Question for this entry: which of the 11 crystals that contain strontium reaches a band gap of 2.229 eV (within 0.100 eV)? Each candidate gets its own PBEsol calculation in GPAW 26.7.0. I collected the formation energy of the candidates from earlier calculations:

```
candidate      structure  formation energy (eV/atom)
Sr2NiWO6           Fm-3m                      −2.369
SrSnO3            P4/mbm                      −2.317
SrCaFe2O4         P4/mmm                      −2.019
Sr2ZrHfO6           Amm2                      −3.358
SrNi2Ag3          P6/mmm                       0.014
Sr3Zn6Sb3As2P       P31m                      −0.539
BaSr3Sn4O8            P1                      −2.080
Ba2SrHf3O9          Cmmm                      −3.395
Sr3HfTi2O9          Cmmm                      −3.267
SrLiTiH6           F-43m                      −0.203
SrPtGe3             I4mm                      −0.672
```

Previous results for crystals that contain strontium link a higher formation energy with a smaller band gap in most cases, and I choose the next candidate with that in mind. Candidate 1 is SrCaFe2O4. Result: 0.000 eV. To bring the value up I chose Ba2SrHf3O9, whose formation energy of −3.395 eV/atom is lower. Its result is 3.556 eV. A straight line through the last two results puts the target at a formation energy of about −2.882 eV/atom. Among those left, Sr3HfTi2O9 comes nearest (−3.267 eV/atom), and it gives 2.197 eV. That matches 2.229 eV within tolerance, so I have my crystal.